Which of 13 crystals that contain rhodium has a net spin moment per atom of 1.009 μB, within 0.050 μB? To answer this, the net spin moment per atom is calculated with PBE in the unnamed code for one candidate after another.

For each candidate, the volume per atom has been calculated before. These values are collected in the table below.

| candidate | structure | volume per atom (Å³) |
|---|---|---|
| Co2NiRh | Pmm2 | 11.9 |
| CoNiCuRh | Cm | 12.2 |
| Co3Rh3WMo | P-4m2 | 13.1 |
| TiAl2Rh | I4/mmm | 14.8 |
| Fe5CoPd3Rh | P4mm | 13.3 |
| Al2CoRh | P4/mmm | 12.6 |
| Ni2Pd2Rh3 | R3m | 13.7 |
| CoNiCuRh | C2 | 12.2 |
| Co3Ni2CuRh2 | Fmm2 | 12.1 |
| Zn2RhRu | Heusler | 13.8 |
| CoNi2Cu3Rh2 | Fmm2 | 12.3 |
| Mn2Rh2SbAs3 | Pm | 15.9 |
| Co4NiRh2 | Imm2 | 12.0 |

The selection is guided by a trend seen in earlier results for crystals that contain rhodium: a larger volume per atom mostly comes with a smaller net spin moment per atom.

1. The first candidate is CoNi2Cu3Rh2, and its net spin moment per atom comes out at 0.472 μB.
2. Since the value is too low, the next choice is Co2NiRh, with a smaller volume per atom of 11.9 Å³. The result is 1.239 μB.
3. From the last two results, a straight line reaches the target at a volume per atom of roughly 12.0 Å³. The remaining candidate closest to this is Co4NiRh2, at 12.0 Å³, and it gives 1.151 μB.
4. Since the value is too high, the next choice is CoNiCuRh (Cm), with a larger volume per atom of 12.2 Å³. The result is 0.819 μB.
5. The result is below the target. We therefore move to a crystal with a smaller volume per atom, namely Co3Ni2CuRh2 (12.1 Å³), which gives 1.044 μB.

With this result, the search for a crystal near 1.009 μB is complete.